The task is to find the biaxial strain in the (0001) plane at which VB2 (P6/mmm) has a density of 5.15 g/cm³, to within 0.01 g/cm³. Calculations with PET-OMat-S, run in UPET, are used for this. Only the settings -2.4, -1.6, -0.8 and 0 % can be computed.

The search starts at 0 %. The result there is 5.11 g/cm³.
The current value is too low, and stretching a crystal usually lowers its density. Accordingly, −0.8 % is chosen next. It gives 5.17 g/cm³.
The search ends without a match. Between the neighbouring settings −0.8 % and 0 % the result passes the target of 5.15 g/cm³, yet both results lie outside the tolerance. −0.8 % comes closest, at 5.17 g/cm³. Linear interpolation puts the target at about −0.53 %.